**Density of crystals of three elements: search for a set value**

Question: which of the 14 crystals of three elements has a density of 5.2 g/cm³, within 0.2 g/cm³? The density is calculated with PBE in VASP 6.6.1, one candidate at a time. The table gives the known mean atomic mass of each candidate.

```
candidate         structure  mean atomic mass (u)
Be2SeO4               F-43m                 23.00
Na3ScAg               Pm-3m                 44.36
InBiO2                P-3m1                 88.95
Ga2SnSe               P-3m1                 84.28
ZrSi3O8               P-42m                 25.29
Rb3NaO2               P-3m1                 51.90
Si2SnB3                  P2                 34.55
TiSnS4                   P1                 49.14
Ga5InP6               P-4m2                 54.11
Bi2Te2O                 R3m                137.83
WSiB3      cubic perovskite                 48.87
La3AlN4                  Pm                 62.47
Bi2Te2O               P-3m1                137.83
LiWS3                P6/mmm                 57.39
```

Trend for crystals of three elements from earlier results: higher mean atomic mass, mostly higher density. The candidates are chosen accordingly. First candidate: La3AlN4, with a density of 5.5 g/cm³. Above the target, so the choice moves to a lower mean atomic mass. LiWS3 (57.39 u) gives 5.1 g/cm³. This crystal is the one sought, and the search ends.